Using UPET 0.3.1 with PET-OMat-S, the workflow calculates the minimum optical phonon frequency of 10 crystals that contain germanium one by one until it finds a value of 85.72 cm⁻¹, within 4.00 cm⁻¹.

For each candidate, the bulk modulus is known from previous calculations. The values are as follows.

```json
[
  {"candidate": "HfNiGe (half-Heusler)", "bulk modulus (GPa)": 142},
  {"candidate": "LuCo2GeSn (I4mm)", "bulk modulus (GPa)": 107},
  {"candidate": "HfVGe2 (R-3m)", "bulk modulus (GPa)": 131},
  {"candidate": "Fe4Si3Ge (R3)", "bulk modulus (GPa)": 197},
  {"candidate": "Ge5SnTe4Se2 (Cm)", "bulk modulus (GPa)": 30},
  {"candidate": "VMoSi2Ge2 (F222)", "bulk modulus (GPa)": 163},
  {"candidate": "NiGe (Pnma)", "bulk modulus (GPa)": 133},
  {"candidate": "MgGeN2 (P3m1)", "bulk modulus (GPa)": 125},
  {"candidate": "Co2Ni2Si7Ge (Fmm2)", "bulk modulus (GPa)": 147},
  {"candidate": "Si5Ge3 (Pmm2)", "bulk modulus (GPa)": 74}
]
```

The choice is guided by earlier results for crystals that contain germanium, where the minimum optical phonon frequency is mostly higher when the bulk modulus is higher. Starting the search, Fe4Si3Ge is calculated first and gives 171.42 cm⁻¹. Since the result lies above the target, a crystal with a lower bulk modulus is taken next: MgGeN2, at 125 GPa, which gives 143.67 cm⁻¹. With the last result too high, Si5Ge3 is chosen next for its lower bulk modulus of 74 GPa. Its calculation gives 83.10 cm⁻¹. Since the result lies within the tolerance around the target of 85.72 cm⁻¹, this crystal is the one sought, and the search is complete.